Search log for Al4C3 (R-3m): which strain along [0001] under uniaxial stress gives an isotopically pure lattice thermal conductivity at 300 K of 25.39 W/(m K), with a tolerance of 0.10 W/(m K)? Each point is a PBEsol calculation in VASP 6.6.1. Available settings for the runs: 0, +0.75, +1.5 and +2.25 %, and no others.

The search starts at 0 %, which gives 25.72 W/(m K). With the starting run at the edge of the range and its value too high, all remaining candidates lie on one side. Result for +0.75 %: 25.05 W/(m K). Neither 0 % nor +0.75 % comes within tolerance of the target, although the two neighbours bracket 25.39 W/(m K). Of the two, 0 % is closer, at 25.72 W/(m K). By linear interpolation the target would sit at about +0.37 %.